We want the change in volume per atom of MgSnN2 (P3m1) to be -7.8 %, give or take 0.3 %. The setting we change is the pressure. Each run is a PBEsol calculation in VASP 6.6.1. Only a fixed set of settings can be run: 4, 8, 12 and 16 GPa.

We start at 16 GPa. The result is -9.9 %. Since the first setting was at the end of the list and gave a value that is too low, the remaining settings all lie on one side. We take 12 GPa. The result is -7.9 %. The search ends here, after two runs, since this result meets the target within the tolerance.